### Search over pressure for a chosen density of Ti2Pb2P3Cl3 (P-6m2)

The question is which pressure brings the density of Ti2Pb2P3Cl3 (P-6m2) to 5.659 g/cm³, within 0.009 g/cm³. Each run uses PBE in the unnamed plane-wave code. Available settings for runs: 0, 0.5, 1 and 1.5 GPa, and none in between.

Run one: 1.5 GPa, with 5.710 g/cm³. The current value is too high. As pressure raises the density, the search steps to 1 GPa and obtains 5.655 g/cm³. This is within tolerance of the target, 5.659 g/cm³, and the search ends after two runs. Interpolating between runs puts exactly 5.659 g/cm³ at about 1.036 GPa.